Crystals that contain gallium: looking for a given band gap

The task is to find which of 14 crystals that contain gallium has a band gap of 1.370 eV, within 0.100 eV. We calculate the band gap for one candidate at a time with PBE in CP2K. Structure relaxation was done beforehand, using r2SCAN.

The table below lists the mean atomic mass of each candidate, which is already known.

```
candidate            mean atomic mass (u)
Sc3Al2GaN6 (Cm)                     28.55
GaInO3 (C2/m)                       46.51
GaInTe2 (R-3m)                     109.94
Al3Ga5N8 (P3m1)                     33.85
Ga2GeTe2Se2 (I-4m2)                 89.32
GaIn2S3 (Immm)                      65.92
YGaIn2N4 (Cm)                       55.54
Y2GaInS6 (P-6m2)                    55.47
YGa6InN8 (C2/m)                     45.88
GaAuTe2 (C2/m)                     130.47
Ga6As3P2N (Cm)                      59.92
Y2Ga8Cu (P4/mmm)                    72.65
Li3Al2GaO6 (C2/m)                   20.04
Mg3Zn3Ga4N8 (C2)                    36.67
```

For crystals that contain gallium, earlier results suggest that the mean atomic mass and the band gap move in opposite directions: a higher mean atomic mass mostly means a smaller band gap. The choice of candidate follows this rule.

First we calculate GaIn2S3 and get 0.000 eV. Since the result is too low, the next candidate should have a lower mean atomic mass. We take Al3Ga5N8 (33.85 u) and get 2.485 eV. Fitting a straight line to the last two results gives a mean atomic mass of about 48.24 u. The best match left is GaInO3 (46.51 u), which comes out at 1.498 eV. To bring the result down, we choose Y2GaInS6, whose mean atomic mass of 55.47 u is higher. Its result is 0.231 eV. After four runs, the search ends without a match. Going by the results so far and the rule we used to choose candidates, the crystal we want should have a mean atomic mass between 46.51 u and 55.47 u, but none of the untried candidates falls in that range. The closest result was the one for GaInO3, at 1.498 eV.